## Setting the biaxial strain in the (001) plane to obtain a given minimum direct gap for BPO4 (I-4)

For BPO4 (I-4), we search for the biaxial strain in the (001) plane that gives a minimum direct gap of 8.402 eV, within 0.010 eV, using r2SCAN as implemented in VASP. We compute this quantity only at 0, +0.75, +1.5 and +2.25 %.

The search begins at 0 %, which yields 8.467 eV. The search starts at one end of the range, where the value turns out too high. The remaining settings all lie on one side, and the run with +0.75 % returns 8.396 eV. The result meets the tolerance, and no further runs are needed. By interpolation between the runs, the exact target of 8.402 eV corresponds to about +0.687 %.